Searching for a wanted density across crystals that contain oxygen

Among 10 crystals that contain oxygen, we look for one whose density comes to 3.8 g/cm³, allowing 0.2 g/cm³ either way. We calculate the density with r2SCAN in VASP, one crystal at a time. For each candidate, the mean atomic mass is already available. The table below lists it.

```
candidate   structure  mean atomic mass (u)
Na3SeO4F       I4/mcm                    26
CaCr4CoO8       F-43m                    31
Ca3AsPO8          R3m                    27
ZrSnO3           P4mm                    52
Lu2TaNbO8          C2                    63
MnRh2O4        spinel                    46
La2AlCu3O6       C2/m                    49
TaTeO            Cmmm                   108
K2TaNbO6          R3m                    45
CaTaNO2          P4mm                    53
```

Earlier calculations on crystals that contain oxygen show a trend that guides our choice: crystals of this kind with a higher mean atomic mass mostly have a higher density.

First we take ZrSnO3, for which the density is 5.9 g/cm³.

To bring the value down, a crystal with a lower mean atomic mass is needed. Ca3AsPO8, with a mean atomic mass of 27 u, gives 3.8 g/cm³.

This time the result is 3.8 g/cm³ for Ca3AsPO8, and that meets the target. In total we needed two runs.